The search for a given band gap among crystals that contain tellurium

The question considered here is which of 12 crystals that contain tellurium reaches a band gap of 1.13 eV to within 0.08 eV. Calculations in GPAW 26.7.0 with PBEsol+D3(BJ) address it, candidate by candidate. The calculations were performed on crystal structures that had first been relaxed with PBEsol.

For all candidates, the mean atomic mass is known in advance and is given below.

| candidate | structure | mean atomic mass (u) |
|---|---|---|
| LiGaTe2 | I-42d | 83.0 |
| Mg10TeSe8S | Cm | 51.7 |
| Mg5TeSe4 | Imm2 | 56.5 |
| ZnBeCdTe3 | P3m1 | 94.9 |
| Mg4TeSe3 | Cm | 57.7 |
| CdHgTeSe | R3m | 129.9 |
| Mg2CdHgTe4 | Cm | 109.0 |
| Zn2Hg4Te3Se3 | Pm | 129.4 |
| Mg5CdTe5Se | Cm | 79.2 |
| Zn4TeSe3 | Cm | 78.3 |
| Zn3HgTe4 | P-43m | 113.4 |
| Mg2ZnAl3Sb3Te3 | Cm | 78.6 |

Earlier results for crystals that contain tellurium show that those with a higher mean atomic mass mostly have a smaller band gap. This tendency guides the choice of candidates here. As the first candidate, Mg2ZnAl3Sb3Te3 is calculated, yielding a band gap of 1.39 eV. This value is too high, so a crystal with a higher mean atomic mass is considered next: ZnBeCdTe3, whose mean atomic mass is 94.9 u. It gives 1.17 eV. The deviation from the target lies within the tolerance. This crystal is accordingly the one sought, found after two runs.